Target: a volume per atom of 20.32 Å³ (tolerance 0.01 Å³) for YS (rock salt), adjusted through the pressure. Method: PBEsol, VASP. Within this data set, the setting takes the values 0, 0.5, 1 and 1.5 GPa only.

The first run, at 1.5 GPa, gives 20.04 Å³.

Because pressure lowers the volume per atom and the present value is too low, setting 1 GPa was taken next. It gave 20.13 Å³.

From a straight line through the previous two runs, the target is expected at about -0.06 GPa. The next run was therefore made at 0 GPa and gives 20.32 Å³.

The result agrees with the target of 20.32 Å³ within the tolerance, so no further runs were made.